Searching crystals that contain tellurium for a target density

The task is to find which of 10 crystals that contain tellurium has a density of 5.81 g/cm³, to within 0.10 g/cm³. We work through the candidates one by one. The calculations use r2SCAN in VASP.

The following table lists the mean atomic mass of the candidates, which is already known.

```
candidate,mean atomic mass (u)
Ag3Bi2SbTe6 (P-3m1),136
Mg2Zn3Cd2HgTe8 (Cm),106
In3CuSb2Te2 (P-4m2),113
HgPb3Te4 (R3m),167
Sn2TeS (R-3m),99
KNa3Te2O6 (P-3),38
ReSnTe4 (P2/m),136
Ga3Te2S (P-3m1),83
TiSn3Te8 (R-3m),119
VTeO4 (P2_1/c),40
```

Among crystals that contain tellurium, a higher mean atomic mass mostly goes with a higher density. This is known from earlier results. It guided my choice.

Our first candidate is TiSn3Te8, with a calculated density of 6.03 g/cm³. Since the result is too high, we look for a lower mean atomic mass. Mg2Zn3Cd2HgTe8 has 106 u. Its result is 5.44 g/cm³. From the last two results, a straight line suggests a mean atomic mass near 114 u. We take In3CuSb2Te2, whose mean atomic mass is 113 u. The result is 5.74 g/cm³. The value is close enough to 5.81 g/cm³. This crystal is the answer.